The task is to pick, from 11 crystals that contain erbium, a crystal whose volume per atom is 20.163 Å³, within 0.500 Å³. The volume per atom is computed with MACE-MPA-0 in MACE 0.3.16, one candidate after another. The table below lists the mean atomic mass of each candidate, which is known in advance.

```
candidate  structure  mean atomic mass (u)
Er2BiO2       I4/mmm                 115.1
ErP2          P6/mmm                  76.4
CsErS4        P4/nbm                  71.4
Er3AlN         Pm-3m                 108.6
ErNi2B2C      I4/mmm                  53.0
ErNi4Ag        F-43m                  85.0
ErNbO2          R-3m                  73.0
ErCd       CsCl type                 139.8
ErLu         WC type                 171.1
LaErO3          P3m1                  70.8
ErPt2Si2      I4/mmm                 122.7
```

Earlier results for crystals that contain erbium suggest that a higher mean atomic mass usually goes with a larger volume per atom, and we use that to guide the choice.

First up is ErLu, and its volume per atom is 29.828 Å³.

Since the result is too high, I moved to a crystal with a lower mean atomic mass, namely Er2BiO2 (115.1 u), which gives 20.450 Å³.

So this is the one, and the search ends after two runs.